Which of the 11 antimony-doped crystals has a maximum gap near the Fermi level within 0.1 eV of 1.0 eV? I calculated the candidates in turn with PBEsol, using VASP. The table below gives the distance to the site's neighbours of the candidates, taken from earlier calculations.

```json
[
  {"candidate": "MnSe", "crystal structure": "rock salt", "defect": "Sb-doped, cell of 28 atoms", "mean distance to neighbours (Å)": 2.8045},
  {"candidate": "SiGeO4", "crystal structure": "I4_1md", "defect": "Sb-doped, cell of 36 atoms", "mean distance to neighbours (Å)": 2.0321},
  {"candidate": "Zn4CdSe4S", "crystal structure": "R3m", "defect": "Sb-doped, cell of 30 atoms", "mean distance to neighbours (Å)": 2.8022},
  {"candidate": "ZrTiPb2O6", "crystal structure": "P4mm", "defect": "Sb-doped, cell of 40 atoms", "mean distance to neighbours (Å)": 1.9355},
  {"candidate": "ZrHfS4", "crystal structure": "P2_1/m", "defect": "Sb-doped, cell of 24 atoms", "mean distance to neighbours (Å)": 2.6705},
  {"candidate": "ZrSiO4", "crystal structure": "I4_1/amd", "defect": "Sb-doped, cell of 48 atoms", "mean distance to neighbours (Å)": 2.2401},
  {"candidate": "Mg5ZnO6", "crystal structure": "Cmmm", "defect": "Sb-doped, cell of 24 atoms", "mean distance to neighbours (Å)": 2.2918},
  {"candidate": "Si2GeSnO8", "crystal structure": "Pm", "defect": "Sb-doped, cell of 48 atoms", "mean distance to neighbours (Å)": 2.0396},
  {"candidate": "InGaZnO4", "crystal structure": "R3m", "defect": "Sb-doped, cell of 28 atoms", "mean distance to neighbours (Å)": 2.1865},
  {"candidate": "Al2GaIn2P5", "crystal structure": "R3m", "defect": "Sb-doped, cell of 30 atoms", "mean distance to neighbours (Å)": 2.6069},
  {"candidate": "SiC", "crystal structure": "R3m", "defect": "Sb-doped, cell of 40 atoms", "mean distance to neighbours (Å)": 2.0657}
]
```

Among antimony-doped crystals, a larger distance to the site's neighbours has generally gone together with a smaller maximum gap near the Fermi level in earlier results. The selection here is guided accordingly. For the first candidate, Sb-doped Mg5ZnO6, the maximum gap near the Fermi level comes out as 1.5 eV. Since the result is above the target, I chose a crystal with a larger distance to the site's neighbours, namely Sb-doped Al2GaIn2P5 (2.6069 Å), which gave 1.2 eV. That is too high, so the next candidate should have a larger distance to the site's neighbours: Sb-doped ZrHfS4, at 2.6705 Å. It gave 0.7 eV. After three runs, the search has not found a suitable crystal. The results and the guiding rule place the wanted distance to the site's neighbours between 2.6069 Å and 2.6705 Å, yet no candidate left to try lies in that interval. The nearest value came from Sb-doped Al2GaIn2P5, with 1.2 eV.